Tuning the volume per atom of Mg3CO (Cmme) by pressure

For Mg3CO (Cmme), we look for the pressure that gives a volume per atom of 12.13 Å³ within 0.10 Å³, using PBE calculations in VASP. The setup permits runs at 0, 4, 8 and 16 GPa. No intermediate or further settings enter the calculation.

Starting at 0 GPa, we find 14.18 Å³. So far the value is too high. We know that pressure lowers the volume per atom. The next run therefore uses 8 GPa and returns 12.95 Å³.

From a linear estimate through the last two points, the target lies at about 13.3 GPa. At the nearest setting, 16 GPa, we find 12.12 Å³. This lies within the tolerance, and the search ends after three runs.

All runs from this protocol appear below, in the order we carry them out.

| pressure (GPa) | volume per atom (Å³) |
|---|---|
| 0 | 14.18 |
| 8 | 12.95 |
| 16 | 12.12 |